**Screening crystals of space group I4/mmm for a target longitudinal speed of sound**

Using PBEsol in the unnamed code, candidates from 14 crystals of space group I4/mmm are calculated one after another until one has a longitudinal speed of sound of 16.95 km/s, within 0.20 km/s.

For each candidate, the volume per atom from earlier calculations is as follows.

| candidate | volume per atom (Å³) |
|---|---|
| V2Ga | 13.5 |
| FeCo4Ni4 | 10.5 |
| C | 5.9 |
| TaPd3 | 14.9 |
| ThAl8Cu4 | 15.3 |
| Al3Ru4Mo | 13.5 |
| Sr3Al2O6 | 12.8 |
| NiCu2Pt | 12.1 |
| Ba2Fe2Se2OF2 | 18.3 |
| Ba2CaNb4PbO12 | 13.2 |
| MoSi2 | 13.3 |
| Cu5Ag3 | 13.4 |
| Sc2PC2 | 12.4 |
| In | 25.5 |

The choice is guided by earlier results for crystals of space group I4/mmm: where the volume per atom is larger, the longitudinal speed of sound is mostly lower.

Calculated first, TaPd3 has a longitudinal speed of sound of 5.18 km/s.

That is too low, so a crystal with a smaller volume per atom is next: FeCo4Ni4, at 10.5 Å³. It gives 6.38 km/s.

Below the target. A smaller volume per atom is tried with C (5.9 Å³), which gives 17.08 km/s.

The match to 16.95 km/s identifies this crystal as the one sought. Three runs were made in all.